## Search among films with (11-20) faces for a given electron affinity

Using PBE in VASP, candidates from 10 films with (11-20) faces are calculated in turn to find an electron affinity of 4.1 eV, within 0.1 eV. Band gap of each candidate, from earlier calculations:

| candidate | crystal structure | film | band gap (eV) |
|---|---|---|---|
| GaAlAs2(11-20) | P3m1 | 10.1 Å | 1.34 |
| Si2Sn(11-20) | P3m1 | 4.1 Å, H-capped | 2.01 |
| AlGa3SbAs3(11-20) | P3m1 | 8.3 Å | 1.14 |
| In2PN(11-20) | P3m1 | 5.8 Å | 0.55 |
| Si3Ge2Sn(11-20) | P3m1 | 4.1 Å, H-capped | 2.02 |
| CuAuI2(11-20) | P3m1 | 8.9 Å | 1.89 |
| Ge2SnPb(11-20) | R3m | 4.5 Å | 0.27 |
| KBiS2(11-20) | R-3m | 6.2 Å | 0.91 |
| In4CdAs4S(11-20) | R3m | 4.3 Å | 1.53 |
| GaInAsN(11-20) | R3m | 7.6 Å | 0.50 |

Among films with (11-20) faces, a larger band gap has mostly gone with a smaller electron affinity in earlier results, so that guides which candidate to try.

The search begins with KBiS2(11-20), whose electron affinity is 3.4 eV.

Since the value is too low, Ge2SnPb(11-20) is tried next for its smaller band gap of 0.27 eV. It gives 4.1 eV.

This is the crystal sought, and the search ends.